Which of 8 crystals of space group P-3m1 that contain sulfur has a basal-plane Drude plasma energy of 4.11 eV, within 0.03 eV? Candidates are calculated one by one, using r2SCAN in the unnamed plane-wave code. Earlier calculations give the following values of volume per atom for the candidates.

```
candidate  volume per atom (Å³)
TiAgS2                   17.507
Lu3Sb2S                  24.979
La3Sb2S                  31.878
TiCuS2                   15.203
KTiS2                    20.707
Sc3Sb2S                  22.676
LiTiS2                   15.871
Y3Sb2S                   26.850
```

For crystals of space group P-3m1 that contain sulfur, previous results indicate that the basal-plane Drude plasma energy is mostly lower where the volume per atom is larger. The choice of the next candidate follows this trend.

The first candidate is Sc3Sb2S, with a basal-plane Drude plasma energy of 3.64 eV. Next comes LiTiS2, chosen for its smaller volume per atom of 15.871 Å³ because the last result was too low, and it yields 4.43 eV. From the last two results, a linear estimate puts the target at a volume per atom of roughly 18.627 Å³. Among those left, TiAgS2 is nearest with 17.507 Å³. It yielded 4.11 eV. This crystal fits the target, and the search stops here.